The task is to find which of 10 crystals of space group P6/mmm that contain silicon has a lattice parameter a of 5.6689 Å, within 0.0500 Å. The lattice parameter a is calculated for one candidate at a time with PBE in GPAW. The mean atomic mass of each candidate is already known and is listed below.

| candidate | mean atomic mass (u) |
|---|---|
| TiFe6Si6 | 42 |
| WSi2 | 80 |
| HfFe6Si6 | 52 |
| CaZrPd6Si4 | 74 |
| LaLuRu6Si4 | 86 |
| FeSi | 42 |
| LaPd2Si3 | 73 |
| LaIr3Si2 | 129 |
| CoSi2 | 38 |
| BaZrIr6Si4 | 125 |

Earlier results for crystals of space group P6/mmm that contain silicon show that those with a higher mean atomic mass mostly have a larger lattice parameter a. The search uses this to choose the next candidate.

Calculation of WSi2 comes first and gives 4.3365 Å.

The result lies below the target. Next is LaIr3Si2, whose mean atomic mass of 129 u is higher, and the calculation gives 5.6553 Å.

This crystal meets the target of 5.6689 Å, found after two runs.